**GaP (zinc blende): strain along [001] under uniaxial stress required for a target band gap**

The band gap of GaP (zinc blende) is to be brought to 2.772 eV (tolerance 0.010 eV) by varying the strain along [001] under uniaxial stress. Each run uses PBE0@PBE in GPAW 26.7.0. Geometries come from an earlier relaxation with PBEsol. Available settings for the runs: 0, +1.2, +2.4 and +3.6 %. No other values can be run.

The first calculation, at 0 %, yields 2.902 eV. The starting setting was the end of the available range, and its value was too high. The search can move in one direction only. Next: +2.4 %, giving 2.766 eV.

That meets the target 2.772 eV within tolerance. Search stopped after two runs. By interpolation between the runs, the exact value 2.772 eV corresponds to about +2.29 %.